### Finding the share of Zr replaced by Hf at which Zr3TiO8 (I-42m) has the desired formation energy

For Zr3TiO8 (I-42m), the share of Zr replaced by Hf is sought at which the formation energy equals -3.43 eV/atom to within 0.01 eV/atom. The calculations use PBEsol in Quantum ESPRESSO. The runs are restricted to the settings 0, 33.3, 66.7 and 100 %. Intermediate values cannot be computed.

The search begins at 66.7 %, with a result of -3.48 eV/atom.

The result falls short of the target. To find which way to go, a further run is made at 33.3 %, which gives -3.45 eV/atom.

The last two runs, joined by a straight line, point to about 11 %. At 0 %, the nearest setting available, the result is -3.43 eV/atom.

The result lies within the tolerance of the target value, so the search is complete after three runs.